Of 10 crystals of space group Pmmm that contain germanium, which reaches a Young's modulus of 147.8 GPa (tolerance 4.0 GPa)? Each candidate is calculated in turn with PET-OMAD-S in UPET 0.3.1. Candidates and their formation energy from prior calculations:

\begin{tabular}{lr}
\hline
candidate & formation energy (eV/atom) \\
\hline
Ta2SiGe & -0.1980 \\
Ti3TaSi2Ge2 & -0.4755 \\
ZrTaGe2 & -0.3795 \\
Ti2SiGe & -0.5715 \\
NbV2WGe8 & -0.2014 \\
Ti3NbGe4 & -0.4934 \\
CsGeI2Cl & -1.0709 \\
Ti3NbSi2Ge2 & -0.5113 \\
Ti3VSi2Ge2 & -0.4828 \\
V2SiGe & -0.2586 \\
\hline
\end{tabular}

The choice of candidate relies on earlier results for crystals of space group Pmmm that contain germanium, in which a higher formation energy mostly came with a higher Young's modulus.

Starting with Ti3NbGe4, the Young's modulus comes out as 106.0 GPa. A higher formation energy should raise the result. Candidate ZrTaGe2 (-0.3795 eV/atom) gives 147.5 GPa. The target was 147.8 GPa, and this crystal meets it. Search stopped after two runs.